The question addressed was at which strain along [010] under uniaxial stress the volume per atom of Ni8SiGe3 (Pmm2) attains 11.327 Å³, within 0.010 Å³. It was answered by PBEsol calculations performed with VASP. For this search, computations are limited to the settings -1.5, -0.75, 0, +0.75 and +1.5 %.

The first run, at 0 %, gave 11.233 Å³. So far the result is too low. It is known that stretching a crystal usually gives it more volume. Accordingly, +1.5 % is chosen as the next setting, and 11.329 Å³ is obtained. The value of 11.329 Å³ at +1.5 % satisfies the target. The search was ended after two runs.